So here's the problem: for CrPS4 (C2/m), what biaxial strain in the (001) plane gives a volume per atom of 19.547 Å³, to within 0.020 Å³? We'll work it out with rev-vdW-DF2 calculations in VASP 6.6.1. We can only run the calculation at a fixed set of settings, namely -2.25, -1.5, -0.75 and 0 %.

The first run, at 0 %, gives 19.876 Å³. The current value is too high. It is known that stretching a crystal usually gives it more volume. Following that, the next setting is -1.5 %, with a result of 19.550 Å³. That meets the target of 19.547 Å³ within the tolerance. The search took two runs in total.